# Finding the pressure that gives PbSb2O6 (P-31m) a chosen volume per atom

The aim is to find the pressure at which PbSb2O6 (P-31m) has a volume per atom of 14.79 Å³, within 0.05 Å³. The runs use SevenNet-l3i5 in SevenNet 0.13.0. Runs can be made at 0, 1.5, 3, 4.5 and 6 GPa only.

The first run, at 0 GPa, gives 15.29 Å³. So far the value was too high. The search moved to 1.5 GPa because pressure lowers the volume per atom. This run gave 15.02 Å³.

The last two runs define a straight line. It meets the target at about 2.8 GPa. The next run is at 3 GPa, the nearest setting. The result is 14.77 Å³. The result lies within the tolerance. No further runs were needed.